**Finding a target maximum zone-centre phonon frequency without LO shift among crystals that contain copper**

I tried to identify which of 13 crystals that contain copper has a maximum zone-centre phonon frequency without LO shift matching 544.32 cm⁻¹ within 20.00 cm⁻¹. For this I ran PET-OMat-S calculations in UPET, one candidate at a time. I started from the known mean atomic mass of the candidates, listed below.

| candidate | structure | mean atomic mass (u) |
|---|---|---|
| Co2NiCu | P-6m2 | 60.0 |
| AlCuO2 | R-3m | 30.6 |
| Sr2CrCuO4 | P4/mmm | 44.3 |
| Cu4AuPd3 | Pmm2 | 96.3 |
| Al2Co5Cu | P3m1 | 51.5 |
| Al6CoCu | P-6m2 | 35.5 |
| Ga2CuPt | P4/mmm | 99.5 |
| CuSn4 | I4/mmm | 107.7 |
| LuCuIN | P3m1 | 94.9 |
| TiNb2CoCu6 | P4mm | 67.4 |
| Ce4Cu2AgAu | Pmmm | 124.1 |
| Ta2CuRu | P4/mmm | 131.6 |
| Al2Co2Cu3 | R3m | 51.8 |

My choice was guided by a trend in earlier results for crystals that contain copper: those with a higher mean atomic mass mostly have a lower maximum zone-centre phonon frequency without LO shift. The search started with TiNb2CoCu6, whose maximum zone-centre phonon frequency without LO shift turned out to be 269.43 cm⁻¹. Since the result was below the target, I moved to a lower mean atomic mass and tried AlCuO2 (30.6 u), which gave 728.60 cm⁻¹. Using the last two results for a linear estimate, I expected the target at a mean atomic mass of about 45.4 u. Among the remaining crystals, Sr2CrCuO4 with 44.3 u was the nearest, and its result was 552.78 cm⁻¹. This crystal matches the target of 544.32 cm⁻¹ within the tolerance, which ended my search.